# Screening single layers that contain oxygen for a target electron affinity

The aim is to find which of 10 single layers that contain oxygen has an electron affinity of 1.15 eV, to within 0.20 eV. The electron affinity is calculated for one candidate at a time with r2SCAN+rVV10 in VASP 6.6.1. The geometries come from an earlier relaxation with PBE+D3(BJ). For reference, the table below lists the band gap of every candidate from previous calculations.

| candidate | band gap (eV) |
|---|---|
| SbBrO | 2.047 |
| Si2CO2 | 3.213 |
| WMoO4 | 1.252 |
| MnC2O6 | 2.045 |
| InClO | 3.208 |
| Mg4H2O5 | 3.289 |
| MgSn2O3 | 2.644 |
| VClO | 0.163 |
| As2O3 | 4.327 |
| InBrO | 2.922 |

In earlier results for single layers that contain oxygen, those with a larger band gap have mostly had a smaller electron affinity. This trend, which holds for single layers that contain oxygen, is used to guide the choice.

The first candidate is Mg4H2O5, with an electron affinity of 0.60 eV.

Too low, so InBrO is chosen next for its smaller band gap of 2.922 eV. Its result is 4.63 eV.

Drawing a straight line through the two latest results gives a band gap of about 3.239 eV. Si2CO2, with 3.213 eV, is the nearest of those remaining and gives 4.21 eV.

The search ended without a match. Going by the results so far and the rule that guided the search, the wanted crystal should have a band gap between 3.213 eV and 3.289 eV, but none of the untried candidates falls within that range. The closest result was that of Mg4H2O5, at 0.60 eV.